GaS (R-3m): determination of the biaxial strain in the (0001) plane required for a specified maximum zone-centre phonon frequency without LO shift

The task is to find the biaxial strain in the (0001) plane at which the maximum zone-centre phonon frequency without LO shift of GaS (R-3m) reaches 320.83 cm⁻¹, to within 2.00 cm⁻¹. Calculations with SevenNet-0+D3(BJ) in SevenNet 0.13.0 are used to answer it. Runs are limited to -2.4, -1.2, 0, +1.2 and +2.4 %, and no intermediate settings are available.

We began at 0 %, which gives 336.96 cm⁻¹.

The result exceeds the target, but one run cannot show the trend. A second run at -1.2 % gives 345.65 cm⁻¹.

A straight line through the last two runs reaches the target at about +2.2 %. The nearest available setting is +2.4 %, which gives 320.82 cm⁻¹.

That is close enough to the target, and the search stops at this point.

The table below lists each run in turn, from first to last.

```
strain (%)  max. phonon at Γ, no LO shift (cm⁻¹)
0                                         336.96
-1.2                                      345.65
2.4                                       320.82
```